### Setting the density of LaMnRuSi2 (I-4m2) by adjusting the strain along [100] under uniaxial stress

Here I determine the strain along [100] under uniaxial stress at which LaMnRuSi2 (I-4m2) reaches a density of 6.81 g/cm³, within 0.01 g/cm³, by calculation with PBEsol in VASP. Runs are only possible at -1.5, 0, +1.5 and +3 %.

My first calculation is at −1.5 %, and the result is 6.88 g/cm³. So far the value is too high. From physics, stretching a crystal usually lowers its density. I therefore continue with +1.5 %, and the result is 6.81 g/cm³. The result lies within the tolerance, and I end the search.